This section seeks the strain along [001] under uniaxial stress at which TaV2 (cubic Laves) attains a density of 10.38 g/cm³, to within 0.01 g/cm³, using MACE-MPA-0 as implemented in MACE. Calculations are available only at -1, 0, +1 and +2 %, so the answer can be given only in terms of these settings.

The first setting tried is 0 %, which gives 10.34 g/cm³.

The present value is too low. Given that stretching a crystal usually lowers its density, the appropriate step is towards -1 %, and the run at that setting returned 10.38 g/cm³. This lies within the tolerance of the target, and the search therefore ends here.